Target: a mean nearest-neighbour distance of 3.14 Å, within 0.01 Å, for Cs3Rb3Br2O2 (Fmmm). Setting varied: biaxial strain in the (001) plane. Method: PBE in VASP. No setting other than -1.5, 0, +1.5 and +3 % can be run.

Starting at 0 %, the value is 3.08 Å.

So far the result is too low. Because stretching a crystal usually moves its atoms apart, the search moves to +1.5 %. The result there is 3.11 Å.

A straight line through the two latest results meets the target near +3.0 %, so the next run uses +3 % and gives 3.14 Å.

This is within the tolerance, so the search ends.

The runs, in the order performed, are as follows.

| strain (%) | mean nearest-neighbour distance (Å) |
|---|---|
| 0 | 3.08 |
| 1.5 | 3.11 |
| 3 | 3.14 |